At what biaxial strain in the (001) plane does the in-plane stress of Na3SbSe4 (I-43m) reach -0.4 GPa, within 0.1 GPa? Calculations with PBE in the unnamed code answer this question. Runs are possible at -2.4, -1.2, +1.2 and +2.4 % and at no other setting.

The first run, at +1.2 %, gives 0.4 GPa. The current value is too high. Since more stretching needs more tensile stress, the setting should move accordingly. The next run uses -2.4 %. Its value is -0.8 GPa.

A linear estimate from the last two runs puts the target near -1.2 %. We run at -1.2 %, the closest available setting, and obtain -0.4 GPa. The result falls within the tolerance around the target. The search is complete after three runs.